**Finding the biaxial strain in the (0001) plane that gives MgZn4Se2S3 (R3m) a desired mean nearest-neighbour distance**

Here the question is at which biaxial strain in the (0001) plane the mean nearest-neighbour distance of MgZn4Se2S3 (R3m) comes to 2.337 Å (within 0.001 Å). Calculations with PBEsol in VASP provide the answer. Runs are available at -2.4, -1.6, -0.8 and 0 % and at no other settings.

A first run at 0 % returns 2.355 Å. The value so far is too high. Since stretching a crystal usually moves its atoms apart, the next run moved to -0.8 %, which gave 2.349 Å. The linear estimate based on the last two runs is about -2.40 %. Running at -2.4 %, the nearest setting on offer, gives 2.338 Å. This meets the target of 2.337 Å within the tolerance, which concludes the search.

For reference, every run discussed so far is collected below in the order it was made.

```
strain (%)	mean nearest-neighbour distance (Å)
0	2.355
-0.8	2.349
-2.4	2.338
```